The question for Sr2SnO4 (I4/mmm) is at which biaxial strain in the (001) plane its density reaches 5.61 g/cm³, within 0.01 g/cm³. We answer it with rigid-ion Morse calculations in LAMMPS 22 Jul 2025. The choice is restricted to the settings we can actually run, which are -0.5, 0, +0.5 and +1 %.

At 0 %, the first result is 5.65 g/cm³.

So far the result is too high. We know that stretching a crystal usually lowers its density, so that points to +1 % as the next setting. It gives 5.58 g/cm³.

From the last two runs, a linear estimate lands at about +0.57 %. The closest setting we can use is +0.5 %. Result: 5.61 g/cm³.

Good enough: it is inside the tolerance band around 5.61 g/cm³, so no further runs are needed.